## Search over share of Si replaced by B for a chosen lattice parameter a of Si7GeSn2 (Cm)

The question for this entry: at which share of Si replaced by B does the lattice parameter a of Si7GeSn2 (Cm) reach 20.680 Å, within 0.020 Å? We answer it with PBE calculations in GPAW 26.7.0. Calculations can be done at 0, 3.57, 7.14 and 14.29 %, and at no other setting.

We start at 3.57 % and get 20.877 Å.
We are above the target and do not yet know which way to move. So the next run is at 14.29 %, which gives 20.505 Å.
From the last two runs, a straight line predicts the target at roughly 9.2 %. The nearest setting on offer is 7.14 %. It yields 20.687 Å.
That is within the tolerance, so the search ends here.